The aim here is a volume per atom of 17.34 Å³ for Ti3Al (P6_3/mmc), to within 0.20 Å³, by adjusting the isotropic strain. Each trial is a calculation with PBE in the unnamed code. It helps to keep in mind that the calculations cover just -3.43, -0.82, 0, +1.4 and +5.44 %, and nothing beyond these settings.

At 0 %, the starting point, the result is 16.69 Å³.

It is known that a stretched lattice has more volume per atom. Because the result obtained so far is too low, the next run uses +1.4 %, and it yields 17.40 Å³. The value now falls within the accepted range around the target, so the search is complete after two runs.